The longitudinal speed of sound of crystals that contain gallium: a screening

Which of 13 crystals that contain gallium has a longitudinal speed of sound of 7.063 km/s, within 0.100 km/s? We calculate the longitudinal speed of sound with SevenNet-l3i5+D3(BJ) in SevenNet, one candidate at a time.

For each candidate, the mean nearest-neighbour distance is already known from earlier calculations:

```
candidate       structure  mean nearest-neighbour distance (Å)
Ga2InSb3           P6_3mc                                2.679
ScGa2InO6              R3                                1.978
Ga2SiO5              Pnnm                                1.740
AlGaIn2Sb4             Cm                                2.698
Al5Ga2InSb4As4         P1                                2.526
AlGa2InO6           P-3m1                                1.970
GaIn5Sb5As             Cm                                2.732
GaIn4P5               I-4                                2.460
Y2AlGa3In2O12          R3                                2.029
AlGaIn2O6              Cm                                1.956
AlGa2InSb4             Cm                                2.662
Ga3In2N5              R3m                                2.004
Ga2AsP              P-4m2                                2.392
```

The choice follows a trend from earlier results for crystals that contain gallium: those with a larger mean nearest-neighbour distance mostly have a lower longitudinal speed of sound.

1. For GaIn4P5, the first candidate, the calculated longitudinal speed of sound is 4.825 km/s.
2. The result lies below the target. We therefore turn to AlGaIn2O6, whose mean nearest-neighbour distance of 1.956 Å is smaller, and obtain 6.219 km/s.
3. Since the value is too low, we choose Ga2SiO5, with a smaller mean nearest-neighbour distance of 1.740 Å. The calculation gives 7.039 km/s.

This value meets the target of 7.063 km/s, so the search has found its crystal.